### Selection from crystals of space group Cmc2_1 that contain nitrogen by lattice parameter b

Among 8 crystals of space group Cmc2_1 that contain nitrogen, the aim is a lattice parameter b of 5.687 Å (tolerance 0.020 Å). Candidates are calculated one by one using LDA in CP2K 2026.2. The mean atomic mass of each candidate is already known and listed below.

```
candidate	mean atomic mass (u)
NaSi2N3	20.20
Ti2N2O	27.95
AlGa2N3	34.74
YAl2N3	30.82
Si2N2O	20.04
GaIn2N3	56.90
Ga3AsN2	52.02
Ge2N2O	37.85
```

For crystals of space group Cmc2_1 that contain nitrogen, a larger lattice parameter b has mostly been found together with a higher mean atomic mass, and the selection relies on this.

Starting with AlGa2N3, we obtain a lattice parameter b of 5.429 Å. This is too low, so a crystal with a higher mean atomic mass follows: Ga3AsN2, with 52.02 u. It gives 5.903 Å. To lower the result, the search moves to a lower mean atomic mass with Ge2N2O (37.85 u), which gives 5.700 Å. The search ends with Ge2N2O, whose result of 5.700 Å matches 5.687 Å after three runs.